The aim of this numerical experiment is to find the strain along [110] under uniaxial stress at which the density of ZrN (rock salt) reaches 7.179 g/cm³, within 0.004 g/cm³, using PW91 calculations in SIESTA. Only the settings -1, 0, +1 and +2 % are admissible in the runs, which means that the search proceeds over these values alone.

The first run, at 0 %, gives 7.151 g/cm³. As the current result is too low and stretching a crystal usually lowers its density, the search continues on the side this indicates, with -1 %. That run gives 7.180 g/cm³.

With this value inside the tolerance, the search is complete after two runs. Interpolation between the results places the exact value of 7.179 g/cm³ at about -0.97 %.